For Zn6SeS5 (P3m1), the biaxial strain in the (0001) plane is varied until the density reaches 4.17 g/cm³, within 0.01 g/cm³. Each value comes from PET-OMat-S in UPET. Runs are restricted to -1.5, -0.75, 0, +0.75 and +1.5 %, and no other settings can be requested.

We start at −0.75 % and obtain 4.26 g/cm³.
The current result is too high, and stretching a crystal usually lowers its density. The search therefore moves to +0.75 % and obtains 4.17 g/cm³.
This meets the target of 4.17 g/cm³ within tolerance, and the search ends after two runs in total.